**Finding the pressure that gives GaInCu2O4 (C2/m) a set mean nearest-neighbour distance**

We sought the pressure at which the mean nearest-neighbour distance of GaInCu2O4 (C2/m) reached 1.874 Å to within 0.001 Å, using r2SCAN calculations in the unnamed code. Runs were possible only at 0, 2.5, 5 and 7.5 GPa.

The search began at 0 GPa, with a result of 1.896 Å.

Because pressure usually brings the atoms closer together, and the value so far was too high, we moved to 2.5 GPa. It gave 1.889 Å.

From a straight line through the last two points, the target lay at about 7.9 GPa. The run at 7.5 GPa, the nearest setting, gave 1.875 Å.

This was within the tolerance, and the search ended after three runs.